**Adjusting pressure to reach a set minimum direct gap for NaLiNb2O6 (R3)**

Calculations with PBEsol in VASP 6.6.1 serve to determine the pressure at which NaLiNb2O6 (R3) reaches a minimum direct gap of 3.18 eV, within 0.01 eV. Calculations can be carried out only at the following settings: 0, 2, 4 and 8 GPa.

The search starts at 0 GPa, which gives 3.16 eV. Because the opening run used the extreme setting and fell short of the target, the remaining options all lie on one side of it. Next in line is 4 GPa, with a result of 3.21 eV. Drawing a straight line through the last two results points to about 1.6 GPa. At 2 GPa, the nearest setting available, the result is 3.18 eV. This meets the target of 3.18 eV within the tolerance, and no further runs are needed after three runs.